The question is simple: for which shear strain ε_xy does the shortest interatomic distance of Pb (fcc) come to 3.469 Å, within a margin of 0.003 Å? Calculations with PBEsol in the unnamed plane-wave code supply the answer. Only certain settings are open to the calculations here, namely 0, +0.29, +0.57, +0.86, +1.14, +1.43, +1.71 and +2 %.

The opening run is made at 0 % and returns 3.489 Å.

The search began at an extreme setting, and the result came out too high. That leaves settings on one side only. Trying +0.86 % next gives 3.459 Å.

If the last two results are joined by a straight line, the target lies at about +0.57 %. The nearest setting available, +0.57 %, gives 3.469 Å.

This falls within the tolerance of the target, and the search ends after three runs.